The aim is to establish, by rSCAN calculations in GPAW, the biaxial strain in the (0001) plane at which the density of states near the Fermi level of MoP (WC type) equals 0.370 states/eV per atom to within 0.005 states/eV per atom. Calculations can only be run at the following settings: -1.2, 0, +1.2 and +2.4 %.

The initial run was made at 0 % and gave 0.381 states/eV per atom. The result exceeds the target, but one run cannot show the trend. A second run at +1.2 % gives 0.414 states/eV per atom. Wrong direction: the next run was therefore at -1.2 %, on the opposite side, and gives 0.357 states/eV per atom. Neither -1.2 % nor 0 % gives a result within tolerance, although the target of 0.370 states/eV per atom lies between them and no setting sits between the two. The closer of the pair is 0 %, with 0.381 states/eV per atom. Interpolating linearly gives an estimate of about -0.5 %.